## Using the pressure to reach a target shortest interatomic distance for CuCl (wurtzite)

Using PBEsol in the unnamed plane-wave code, we will search for the pressure at which the shortest interatomic distance of CuCl (wurtzite) comes to 2.150 Å, allowing a deviation of 0.008 Å. For this question, the allowed settings are -2, -1, 0, 0.3, 0.7, 1.5, 3, 5, 7.5 and 10 GPa. A run at any other setting is not possible.

As a first run, we take 0 GPa. This gives 2.273 Å. So far the value is too high. Since pressure usually brings the atoms closer together, the next setting should lie on the side this points to, so we try 3 GPa. It gives 2.234 Å. Next, we draw a straight line through the last two points. It meets the target near 9.46 GPa, so we run at 10 GPa, the closest setting, and get 2.149 Å. Since this lies within the tolerance, no further runs are needed.